Which of 15 sulfur-doped crystals has a substitution energy of 1.2 eV, within 0.2 eV? The substitution energy is calculated for one candidate at a time with r2SCAN in the unnamed code.

For each candidate, earlier calculations provide the distance to the site's neighbours:

| candidate | crystal structure | defect | mean distance to neighbours (Å) |
|---|---|---|---|
| ZrTa5C6 | P-3m1 | S-doped, cell of 48 atoms | 2.4627 |
| MgTi2O5 | Cmcm | S-doped, cell of 48 atoms | 2.3673 |
| CdGeAs2 | I-42d | S-doped, cell of 32 atoms | 2.5641 |
| CaNi3O4 | Pm-3n | S-doped, cell of 32 atoms | 2.0787 |
| CaV2O6 | C2/m | S-doped, cell of 54 atoms | 2.0609 |
| LaVO4 | P2_1/c | S-doped, cell of 24 atoms | 2.1042 |
| MgZnSi2N4 | P2_1 | S-doped, cell of 32 atoms | 2.2207 |
| Sc3InO | Pm-3m | S-doped, cell of 35 atoms | 2.3887 |
| SiC | R3m | S-doped, cell of 70 atoms | 2.2067 |
| Zn3Ga2Se6 | R3 | S-doped, cell of 33 atoms | 2.3736 |
| Ba2IrO4 | I4/mmm | S-doped, cell of 35 atoms | 2.3258 |
| PbTe | rock salt | S-doped, cell of 32 atoms | 3.1617 |
| MgSe | rock salt | S-doped, cell of 54 atoms | 2.6700 |
| ZnAl2O4 | spinel | S-doped, cell of 28 atoms | 2.2220 |
| Sc4In3N7 | C2/m | S-doped, cell of 28 atoms | 2.5044 |

For sulfur-doped crystals, earlier results point to a trend: a larger distance to the site's neighbours mostly comes with a lower substitution energy. The choice of candidates follows it.

The search begins with S-doped MgSe, which gives -0.4 eV. Too low. Moving to a smaller distance to the site's neighbours, the next choice is S-doped ZrTa5C6 (2.4627 Å), which yields 1.3 eV. With this crystal found, the search is complete after two runs.